This search looks for a bulk modulus of 66.5 GPa, within 2.0 GPa, among 12 crystals that contain cadmium. Each candidate is calculated in turn, using PBEsol in the unnamed code.

The table lists the mean nearest-neighbour distance of each candidate from earlier calculations.

```
candidate,mean nearest-neighbour distance (Å)
Cd3Ni (Cu3Au type),2.8905
ZnCd3HgSe5 (Cm),2.5589
ZnCd3HgS5 (Cm),2.4435
ZnCd3HgTe5 (Cm),2.7383
GaCdSbSe (R3m),2.5555
Ba2CdSe2F2 (P-4m2),2.6376
CdCu2SnSe3S (Cm),2.3720
CdHgTeS (R3m),2.5980
TiCdCo6C2 (P4/mmm),2.0132
ZnCdSn2As2P2 (P1),2.4526
ZnCdHgSe3 (P3m1),2.5424
Zn5CdTe3Se3 (P3m1),2.5190
```

Earlier results for crystals that contain cadmium show that those with a larger mean nearest-neighbour distance mostly have a lower bulk modulus. This guides the choice. First candidate: ZnCd3HgTe5. Result: 42.9 GPa. Too low. We pick a candidate with a smaller mean nearest-neighbour distance, Ba2CdSe2F2 (2.6376 Å). The result is 49.7 GPa. Linear estimate: a mean nearest-neighbour distance of about 2.3888 Å. Nearest remaining candidate: CdCu2SnSe3S (2.3720 Å). Result: 65.5 GPa. The search is complete. This is the crystal it was looking for.